### Which biaxial strain in its plane brings the mean nearest-neighbour distance of CoNiBr4 (single layer) to a set value?

The task is to find the biaxial strain in its plane at which CoNiBr4 (single layer) has a mean nearest-neighbour distance of 2.575 Å, within 0.001 Å. Calculations with PBE in GPAW provide the answer. You can run the calculation only at 0, +0.75, +1.5 and +2.25 %.

A first calculation at 0 % gives 2.563 Å. The current value is too low. From physics we know that stretching a crystal usually moves its atoms apart, so +1.5 % is the sensible next choice. It yields 2.578 Å. Since the results at 0 % and +1.5 % bracket the target, you try +0.75 %, which lies between them, and get 2.571 Å. No setting reaches the target of 2.575 Å. The neighbouring settings +0.75 % and +1.5 % give results on either side of it, but neither lies within the tolerance. The closer one is +1.5 %, with 2.578 Å. A straight line between the two results crosses the target at about +1.18 %.